ZnCdSn4O10 (Amm2): finding the biaxial strain in the (010) plane that gives a target mean nearest-neighbour distance

At which biaxial strain in the (010) plane does the mean nearest-neighbour distance of ZnCdSn4O10 (Amm2) come to 2.0136 Å, within 0.0010 Å? We answered this with LDA calculations in CP2K. Only -2, -1, 0, +1 and +2 % are available as settings for the runs.

Starting at 0 %, we obtain 2.0076 Å.

It is known that stretching a crystal usually moves its atoms apart. The result so far was too low, so the next setting was +2 %. This gave 2.0189 Å.

A straight line through the last two runs points to about +1.1 %. The run at +1 %, the nearest setting, gives 2.0131 Å.

The search stops here, since the result matches 2.0136 Å within the tolerance.